# Mean nearest-neighbour distance of Ga (Cmce) as a function of biaxial strain in the (100) plane

We want to know the biaxial strain in the (100) plane at which Ga (Cmce) has a mean nearest-neighbour distance of 2.543 Å, to within 0.003 Å. The runs below were done with PBE+rVV10L in VASP. Keep in mind that runs exist for 0, +1.2, +2.4 and +3.6 % only.

A first calculation at 0 % yields 2.512 Å.

We know that stretching a crystal usually moves its atoms apart. With the value too low, the next run uses +2.4 % and gives 2.545 Å.

The run at +2.4 % gives 2.545 Å and meets the target of 2.543 Å. In total we needed two runs.